**Screening films with (111) faces for a crystal with a given surface energy**

The question here is which of 10 films with (111) faces has a surface energy of 0.68 J/m², within 0.06 J/m². The surface energy is calculated with MACE-MPA-0 in MACE 0.3.16, one candidate at a time. We begin from the mean nearest-neighbour distance of each candidate, known from earlier calculations and shown in the table below.

| candidate | crystal structure | film | mean nearest-neighbour distance (Å) |
|---|---|---|---|
| Ag(111) | fcc | 4.8 Å | 2.94 |
| AuBi2(111) | fluorite | 12.3 Å | 3.03 |
| Co(111) | fcc | 10.0 Å | 2.44 |
| Al2Cu(111) | antifluorite | 13.2 Å | 2.48 |
| Ta(111) | bcc | 9.6 Å | 2.75 |
| Al3Rh(111) | Cu3Au type | 17.7 Å | 2.67 |
| Cu(111) | fcc | 12.6 Å | 2.56 |
| Au(111) | fcc | 12.0 Å | 2.94 |
| FePd3(111) | Cu3Au type | 6.6 Å | 2.71 |
| TiPd3(111) | Cu3Au type | 8.9 Å | 2.62 |

Earlier results for films with (111) faces show that those with a larger mean nearest-neighbour distance mostly have a lower surface energy. This guides the choice of the next candidate.

1. The first candidate is Cu(111), and its surface energy comes out as 1.23 J/m².
2. The result is too high. Following the rule of thumb, we pick FePd3(111), which has a larger mean nearest-neighbour distance of 2.71 Å, and obtain 1.40 J/m².
3. Here the rule of thumb fails: FePd3(111) lies further from the target, which shows that the mean nearest-neighbour distance is not the only factor. Since the result is too high, we move to Ag(111), whose mean nearest-neighbour distance of 2.94 Å is larger. Its result is 0.70 J/m².

It matches the target of 0.68 J/m², and the search stops with this crystal.